The task in this exercise is to find the strain along [0001] under uniaxial stress that brings the elastic constant C44 of ScAl2N3 (P3m1) to 26 GPa, to within 1 GPa, using PBEsol as implemented in Quantum ESPRESSO. Calculations are available only at the following settings: 0, +1, +2 and +3 %.

Starting at +2 %, the calculation yields 22 GPa. Because the result is too low and one run gives no direction, we add a run at 0 %, which yields 28 GPa. Fitting a straight line to the last two results puts the target at roughly +0.7 %. Running at +1 %, the nearest setting, gives 25 GPa. Here the result meets the target within the tolerance, and the search is complete after three runs.